Which biaxial strain in the (0001) plane gives KInS2 (R-3m) a band gap of 2.888 eV, within 0.009 eV? This is determined with HSE06@PBE in GPAW 26.7.0. The crystal structures had been relaxed with PBEsol before these calculations. Runs are possible only at the following settings: -0.75, 0, +0.75 and +1.5 %.

A first run at 0 % yields 2.942 eV. This is too high, and one run does not show which way to go. A second run at +1.5 % gives 2.816 eV.

A linear estimate through the last two results gives about +0.64 %. Nearest available is +0.75 %: 2.882 eV. The result is within the tolerance, and the search stops.

For reference, the complete sequence of runs is tabulated below.

| strain (%) | band gap (eV) |
|---|---|
| 0 | 2.942 |
| 1.5 | 2.816 |
| 0.75 | 2.882 |